Finding a target ionisation energy among films that contain scandium

We now ask which of 12 films that contain scandium has an ionisation energy of 3.4 eV, within 0.1 eV. The ionisation energy is calculated with r2SCAN in VASP 6.6.1, one candidate at a time.

The table below summarizes the band gap of each candidate, taken from earlier calculations.

| candidate | crystal structure | film | band gap (eV) |
|---|---|---|---|
| Sc4InN5(110) | I4/mmm | 9.0 Å | 1.25 |
| Sc3In2N5(010) | Immm | 9.1 Å | 1.67 |
| ScGa3C3(11-20) | P-6m2 | 8.6 Å | 0.55 |
| ScGaN2(10-10) | R-3m | 5.4 Å | 1.17 |
| Sc3Al2N5(100) | C2/m | 17.6 Å | 1.18 |
| YSc2N3(001) | Cmcm | 11.7 Å | 0.54 |
| ScAl5N6(010) | C2/m | 8.8 Å | 1.15 |
| YSc4N5(100) | I4/m | 10.8 Å | 0.72 |
| YSc2AlInN5(010) | Imm2 | 9.2 Å | 1.34 |
| Sc2AlN3(001) | C2/m | 17.7 Å | 1.01 |
| ScGaO3(001) | Pnma | 5.0 Å | 3.44 |
| ScN(110) | zinc blende | 6.8 Å | 1.87 |

To choose among the candidates, we use a trend seen in earlier results for films that contain scandium: those with a larger band gap mostly show a higher ionisation energy. For ScGa3C3(11-20), the first crystal we calculate, the ionisation energy is 4.0 eV. The result is above the target. We therefore choose a candidate with a smaller band gap, namely YSc2N3(001) at 0.54 eV, and obtain 3.4 eV. The result lies within the tolerance, which makes this the crystal sought. No further candidates need to be checked.